We search 9 crystals of two elements for a shear modulus of 55 GPa, within 2 GPa, calculating one candidate after another with PET-MAD-S 1.6 as implemented in UPET. The mean nearest-neighbour distance of every candidate is already known from earlier calculations. The table below collects these values.

| candidate | structure | mean nearest-neighbour distance (Å) |
|---|---|---|
| Al3Cd | P-6m2 | 2.84 |
| NbMo2 | P-3m1 | 2.76 |
| CdSb2 | Pna2_1 | 2.81 |
| TiS2 | Fd-3m | 2.43 |
| BeSe | zinc blende | 2.24 |
| GaAs | R-3m | 2.45 |
| Nb3Cu | Cmmm | 2.70 |
| LuAu | CsCl type | 3.03 |
| SnC | P6_3mc | 2.18 |

Earlier work on crystals of two elements suggests a helpful rule for them: where the mean nearest-neighbour distance is larger, the shear modulus is mostly lower. This guides the choice.

First up is Nb3Cu, which gives 44 GPa. Since the result is below the target, the next candidate should have a smaller mean nearest-neighbour distance. We pick GaAs (2.45 Å), which gives 37 GPa. This moves away from the target despite the rule of thumb, a reminder that the mean nearest-neighbour distance is only a rough guide. We continue with GaAs set aside. With the result below the target, we try BeSe, whose mean nearest-neighbour distance of 2.24 Å is smaller. Its result is 56 GPa. So this crystal is the one sought, found in three runs.